Finding the strain along [001] under uniaxial stress that gives Ba2ZrSnO6 (P4/mmm) the right band gap

At what strain along [001] under uniaxial stress does Ba2ZrSnO6 (P4/mmm) arrive at a band gap of 2.0 eV, give or take 0.1 eV? The search below answers this with PBEsol calculations in VASP. Because runs can only be performed at -1.5, 0, +1.5 and +3 %, the question comes down to choosing among these settings.

A first calculation at +1.5 % yields 2.2 eV. The result lies above the target. To find out which way to go, a second run is made at +3 %, and it gives 2.0 eV. This result is close enough to the target of 2.0 eV, and the search stops.